## Locating the strain along [010] under uniaxial stress that gives ScAl2GaN4 (Pm) a chosen band gap

Calculations with revTPSS, run in VASP 6.6.1, are used to find the strain along [010] under uniaxial stress at which ScAl2GaN4 (Pm) has a band gap of 2.891 eV to within 0.007 eV. Structures come from an earlier relaxation with PBEsol. Only the following settings can be calculated: 0, +0.75, +1.5 and +2.25 %.

A first run at 0 % yields 2.982 eV. The search began at one end of the range, where the value came out too high. Moving to the only side left, +0.75 % gives 2.938 eV. A linear estimate from the last two runs puts the target near +1.55 %. The closest setting available, +1.5 %, gives 2.894 eV. This is within the tolerance, so the search ends.